We seek, among 10 crystals that contain zinc, a crystal whose volume per atom equals 15.2 Å³ to within 0.7 Å³, calculating the volume per atom of each candidate in turn with VASP 6.6.1 using PBEsol.

The following table records the mean atomic mass, already known for every candidate.

```
candidate	structure	mean atomic mass (u)
MgZn5Te6	R3	93
CaHfZnIr	F-43m	119
ZnGeN2	Pmc2_1	42
Zn2CdHgTe4	P3m1	119
SrHfZn3CdSb4	Pm	106
Zn3Te2Se	Imm2	88
Zn2Hg6Te6SeS	R3m	138
Mg3ZnC4N8	C2	19
Mg4Zn2CdHgS8	Cm	50
CaZnCu4	P-6m2	60
```

The choice of candidates was guided by earlier results for crystals that contain zinc, in which a higher mean atomic mass is mostly accompanied by a larger volume per atom.

Beginning with Mg3ZnC4N8, one obtains a volume per atom of 13.6 Å³. Because the last value is too low, ZnGeN2 is chosen next for its higher mean atomic mass of 42 u, yielding 11.3 Å³. With ZnGeN2 the search moves away from the target, which indicates that the mean atomic mass alone does not decide the outcome. As the result falls short of the target, the search turns to a crystal with a higher mean atomic mass, namely CaZnCu4 (60 u), and obtains 15.0 Å³. As this result meets the target within the tolerance, this crystal is the one being looked for, and the search was complete after three runs.